### Search of crystals of space group P6_3/m by density

Goal: a density of 2.9 g/cm³, within 0.3 g/cm³. Candidates: 11 crystals of space group P6_3/m. Method: PBE in VASP 6.6.1, one candidate per run.

For every candidate, the mean atomic mass is already available:

\begin{tabular}{lr}
\hline
candidate & mean atomic mass (u) \\
\hline
Si4C3 & 21.2 \\
Si3P4 & 29.7 \\
In3Mo3Te & 108.6 \\
AlN & 20.5 \\
SiSe3 & 66.2 \\
Nb3C & 72.7 \\
Al3Ru2 & 56.6 \\
Li3B & 7.9 \\
Nb3Te4 & 112.7 \\
Ti3Si2 & 40.0 \\
SiCl3 & 33.6 \\
\hline
\end{tabular}

Earlier results for crystals of space group P6_3/m help here. In these, the density is mostly higher when the mean atomic mass is higher.

Start with SiSe3. The result is 3.5 g/cm³. Above the target. The next candidate, Al3Ru2, has a lower mean atomic mass of 56.6 u. It gives 5.8 g/cm³. The rule of thumb did not hold for Al3Ru2. Its result moved away from the target. The mean atomic mass is not all that counts. The search goes on. Because the result is too high, we move to a lower mean atomic mass and choose Si4C3 (21.2 u). Its result is 2.8 g/cm³. This is the crystal we were looking for.